Out of 12 crystals that contain zinc, one is sought whose effective electron mass equals 0.068 mₑ within 0.010 mₑ. The effective electron mass is computed candidate by candidate with AM05 in Quantum ESPRESSO 7.5.

The table below lists the band gap for each candidate. These values come from earlier calculations.

| candidate | band gap (eV) |
|---|---|
| MgZn2BeTe4 (P3m1) | 1.7 |
| KZnAs (P-6m2) | 0.3 |
| ZnCd2Te3 (I-4m2) | 0.8 |
| ZnCdTeSe (Pmm2) | 0.5 |
| Zn2TeSe (P-4m2) | 1.0 |
| ZnBeS2 (P3m1) | 3.0 |
| KZnSb (P-6m2) | 0.5 |
| CaZn2O3 (I-4m2) | 1.5 |
| KZnP (P-6m2) | 0.9 |
| ZnSiN2 (P3m1) | 0.7 |
| ZnBeTe2 (P3m1) | 1.7 |
| ZnS (wurtzite) | 2.2 |

In crystals that contain zinc, the effective electron mass has mostly increased with the band gap in earlier results. The search relies on this tendency when choosing candidates.

1. The search starts with ZnBeTe2, which gives 0.344 mₑ.
2. Too high a value calls for a smaller band gap. The candidate KZnAs, with 0.3 eV, is calculated next and gives 0.048 mₑ.
3. The result is below the target. Moving to a larger band gap leads to ZnCdTeSe, whose band gap is 0.5 eV. The calculation gives 0.065 mₑ.

This crystal meets the target of 0.068 mₑ within the tolerance. Three runs were needed in total.